# Screening of crystals of space group P6_3/mmc for a prescribed mean nearest-neighbour distance

Sought is the crystal among 8 crystals of space group P6_3/mmc with a mean nearest-neighbour distance of 2.4306 Å, within 0.0200 Å. The mean nearest-neighbour distance is calculated one candidate at a time with optB88-vdW in SIESTA 5.4.2. The following table gives the mean atomic mass of each candidate, known in advance.

| candidate | mean atomic mass (u) |
|---|---|
| Pt | 195.08 |
| RbZnCl3 | 51.44 |
| Sn | 118.71 |
| RbNiCl3 | 50.10 |
| InAu2 | 169.59 |
| InCu2 | 80.64 |
| YAlO3 | 32.78 |
| InAg2 | 110.19 |

In choosing among the candidates, use is made of the observation that, for crystals of space group P6_3/mmc, a higher mean atomic mass mostly goes with a larger mean nearest-neighbour distance. For InAg2, the first candidate, the mean nearest-neighbour distance comes out as 2.8411 Å. Since the value is too high, RbNiCl3 is calculated next for its lower mean atomic mass of 50.10 u. The result is 2.6212 Å. This is too high, so a crystal with a lower mean atomic mass is taken next: YAlO3, with 32.78 u. It gives 1.9524 Å. No crystal meeting the target of 2.4306 Å was found. The results and the search rule place the required mean atomic mass in the interval from 32.78 u to 50.10 u, and this interval is not reached by any candidate not yet computed. The result closest to it was that of RbNiCl3, with 2.6212 Å.